Which of the crystals that contain ruthenium comes closest to a target mean nearest-neighbour distance

To find a crystal among 12 crystals that contain ruthenium with a mean nearest-neighbour distance of 2.5623 Å (within 0.0200 Å), I calculated candidates one at a time using SCAN in VASP. The mean atomic mass is already known for every candidate, as listed below.

| candidate | structure | mean atomic mass (u) |
|---|---|---|
| CoNiRuSi6 | I4mm | 43.0 |
| AgRhRu2 | P3m1 | 103.2 |
| RuSi | P2_13 | 64.6 |
| Sr2HfRuO6 | P4/mmm | 55.1 |
| Al3NiCuRu | P3m1 | 50.7 |
| TiAlRu | Amm2 | 58.6 |
| TiRu | CsCl type | 74.5 |
| NiRu3Si8 | Pm-3m | 48.9 |
| ZrRu3C | Pm-3m | 81.3 |
| Ru3Si2 | P-3m1 | 71.9 |
| RuSi | CsCl type | 64.6 |
| IrRu | P-3m1 | 146.6 |

For crystals that contain ruthenium, earlier results suggest that a higher mean atomic mass usually comes with a larger mean nearest-neighbour distance, so the choice follows that trend.

A first run on TiRu yields 2.6527 Å. Too high. Moving to a lower mean atomic mass, the next candidate is TiAlRu at 58.6 u, giving 2.5575 Å. This crystal matches 2.5623 Å within tolerance, which ends the search.